This workflow searches 13 crystals that contain arsenic for one whose maximum zone-centre phonon frequency without LO shift equals 191.8 cm⁻¹ to within 10.0 cm⁻¹, calculating candidates one after another with SevenNet-0 in SevenNet.

As a starting point, the workflow draws on earlier calculations of the bulk modulus, listed here for every candidate.

| candidate | structure | bulk modulus (GPa) |
|---|---|---|
| In5As4P | I-4 | 44 |
| In5As3P2 | R3m | 47 |
| Al2SbAs | R3m | 55 |
| Al4GaB3As8 | Cm | 76 |
| Ga4SbAsP2 | P-42m | 61 |
| Y2Si3As4O3 | P-42_1m | 57 |
| AlIn5As3N3 | Cm | 61 |
| Ga6Sb2AsP3 | Pm | 56 |
| AlGaSbAs | P3m1 | 51 |
| GdMn2AlAs | I4mm | 88 |
| InAs | zinc blende | 40 |
| Al3Ga2BiAs4 | R3m | 56 |
| Al3In3Sb4As2 | Cm | 45 |

Earlier results for crystals that contain arsenic indicate that a higher bulk modulus mostly goes with a higher maximum zone-centre phonon frequency without LO shift, and the workflow uses this to choose among the candidates.

The first calculation, for AlGaSbAs, yields 276.0 cm⁻¹. With the last result too high, Al3In3Sb4As2 is chosen next for its lower bulk modulus of 45 GPa. Its calculation gives 276.8 cm⁻¹. For Al3In3Sb4As2 the value moved away from the target, which the rule of thumb did not predict. The bulk modulus therefore does not decide the outcome alone, and the search continues. Since the result lies above the target, a crystal with a lower bulk modulus is taken next: InAs, at 40 GPa, which gives 187.8 cm⁻¹. The result matches the target of 191.8 cm⁻¹ within the tolerance, so the search stops with this crystal.